### Finding the pressure at which ScInW2O8 (P-3m1) reaches a target lattice parameter a

This section seeks the pressure that brings the lattice parameter a of ScInW2O8 (P-3m1) to 5.707 Å, within 0.008 Å. The calculations are done with PBEsol in the unnamed code. Within this work, runs are possible at 0, 2, 4, 6 and 8 GPa and at no other settings.

The first run, at 0 GPa, gives 5.825 Å. It is known that pressure usually shortens the lattice parameters. With the present value too high, the next run therefore uses 2 GPa, which yields 5.779 Å. A straight line through the last two runs reaches the target at about 5.1 GPa. The nearest available setting is 6 GPa, and it gives 5.704 Å. The tolerance is satisfied at this point, which concludes the search.